# Adjusting the biaxial strain in the (10-10) plane to obtain a chosen mean nearest-neighbour distance for HfTaV4N6 (P3m1)

At which biaxial strain in the (10-10) plane does the mean nearest-neighbour distance of HfTaV4N6 (P3m1) come to 2.0627 Å, within 0.0010 Å? This is determined here by calculations with r2SCAN, carried out in the unnamed plane-wave code. Runs can be performed at -2.4, -1.6, -0.8 and 0 %, and at no settings in between.

A first calculation at 0 % returns 2.1023 Å. At this point the result is too high. It is known that stretching a crystal usually moves its atoms apart. This points the search toward -1.6 %, where the value is 2.0661 Å.

The last step went in the right direction but not far enough, so the next run is at -2.4 %, further on. It gives 2.0628 Å. The value of 2.0628 Å at -2.4 % satisfies the target of 2.0627 Å, and the search is complete after three runs.